The search covers 12 crystals of space group R-3m. The goal is a mean nearest-neighbour distance of 2.0216 Å within 0.0400 Å, calculated for each candidate in turn with OFR2 in VASP 6.6.1.

The table below lists the mean atomic mass of every candidate, which is already known.

```
candidate  mean atomic mass (u)
MgSn2As2                  82.31
TaNb                     136.93
BAs                       42.87
Hf2Al3Ni                  82.77
Ag5Pt3                   140.57
Au3Pt2                   196.21
Hf2Al3Pd                  90.72
AuSn                     157.84
ZnCN2                     26.35
BSb                       66.28
CoPtO2                    71.50
Hf2Al3Rh                  90.14
```

We pick candidates with a simple rule that holds for crystals of space group R-3m: a higher mean atomic mass usually comes with a larger mean nearest-neighbour distance.

1. First you compute MgSn2As2 and get 2.7651 Å.
2. To bring the value down, you take ZnCN2, with a lower mean atomic mass (26.35 u), and obtain 1.4713 Å.
3. A linear estimate from the last two results points to a mean atomic mass near 50.15 u. The closest remaining candidate is BAs (42.87 u), which yields 1.9137 Å.
4. Joining the last two results by a straight line, you expect the target at a mean atomic mass of about 46.90 u. You pick BSb, at 66.28 u, and get 2.0137 Å.

The value is close enough to 2.0216 Å, so this crystal is the answer.